The mean nearest-neighbour distance of Al2Au (antifluorite) as a function of pressure

We look for the pressure at which the mean nearest-neighbour distance of Al2Au (antifluorite) reaches 2.617 Å, within 0.002 Å, using PBE in ABINIT 10.8.3. Only the settings 0, 1.5, 3 and 6 GPa are available for runs.

At 0 GPa, the first result is 2.624 Å.

The value so far is too high. Since pressure usually brings the atoms closer together, the next run uses 1.5 GPa, which gives 2.612 Å.

Among the available settings, none meets 2.617 Å within the tolerance. The two neighbours 0 GPa and 1.5 GPa enclose it, with 1.5 GPa closest at 2.612 Å. Linear interpolation between their results gives about 0.9 GPa.